Crystals that contain arsenic: selection by effective electron mass

Which of 16 crystals that contain arsenic has an effective electron mass of 0.581 mₑ, within 0.020 mₑ? To answer this, the effective electron mass is calculated for one candidate at a time with PBE in CP2K. The crystal structures were relaxed beforehand with PBEsol.

For each candidate, the band gap is known from earlier calculations and is given here.

\begin{tabular}{lrr}
\hline
candidate & structure & band gap (eV) \\
\hline
CaZn2As2 & P-3m1 & 0.5 \\
Al2InAs3 & Cm & 1.1 \\
InAsO4 & P3\_121 & 2.4 \\
Al8Sb3AsP4 & R3m & 0.6 \\
Al4SbAs3 & Cm & 0.9 \\
TaNb2AsO10 & P-4 & 2.7 \\
Al3GaSbAs3 & Ima2 & 0.5 \\
Al4In3As4P3 & R3m & 0.9 \\
Al2In5As6P & Imm2 & 0.3 \\
AlGa4As5 & R3m & 0.6 \\
LiAsO3 & R-3c & 2.5 \\
TaNb2AsO10 & P4mm & 0.9 \\
K8ZnHgAs2P2 & Pm & 0.9 \\
Al2GaIn2As5 & Pm & 0.4 \\
AlFeAs2O6 & R3m & 0.9 \\
Ca3AsPO8 & R3m & 4.3 \\
\hline
\end{tabular}

Previous results show a trend within crystals that contain arsenic: a larger band gap mostly goes with a larger effective electron mass. The search uses this to choose.

For the first candidate, K8ZnHgAs2P2, the effective electron mass comes out as 0.269 mₑ. Because the last result is too low, Al2InAs3 is chosen next for its larger band gap, 1.1 eV. It yields 0.081 mₑ. Contrary to the rule of thumb, Al2InAs3 gives a value further from the target, which shows that the band gap is not the only factor. Further candidates are calculated. Because the last result is too low, InAsO4 is chosen next for its larger band gap, 2.4 eV. It yields 0.387 mₑ. This is too low, so a crystal with a larger band gap comes next: TaNb2AsO10 (P-4), whose band gap is 2.7 eV. It gives 0.590 mₑ. In total four runs were needed to find the crystal that was looked for.